**Tuning the density of In5As4P (Cm) by biaxial strain in the (001) plane**

For In5As4P (Cm), we look for the biaxial strain in the (001) plane that brings the density to 5.52 g/cm³, allowing a tolerance of 0.01 g/cm³. Each run is a calculation with PBEsol in VASP 6.6.1. We should keep in mind that runs can only be made at the following settings: -4.5, -3, -1.5 and 0 %.

The first calculation is done at 0 %. It gives 5.43 g/cm³.

The value so far is too low. Since stretching a crystal usually lowers its density, the next setting should lie on the side this indicates, and so we take -1.5 %, which gives 5.52 g/cm³. With this the target of 5.52 g/cm³ is reached within the tolerance, and the search ends after two runs.